**How to set the biaxial strain in the (0001) plane so that HfB2 (P6/mmm) reaches a chosen volume per atom**

At what biaxial strain in the (0001) plane does HfB2 (P6/mmm) reach a volume per atom of 9.879 Å³, to within 0.020 Å³? Calculations with PBEsol in Quantum ESPRESSO can settle this. For this one, runs can be done at 0, +0.8, +1.6 and +2.4 % and nowhere in between.

The run at 0 % is the starting point, and it yields 9.755 Å³. At this point the result is too low. The physics helps here: stretching a crystal usually gives it more volume. So +1.6 % is the sensible next step, and it returns 9.980 Å³. A linear estimate from the last two runs says about +0.88 %. So the next run is at +0.8 %, the nearest available, giving 9.868 Å³. That meets the target within the tolerance, and the search ends here.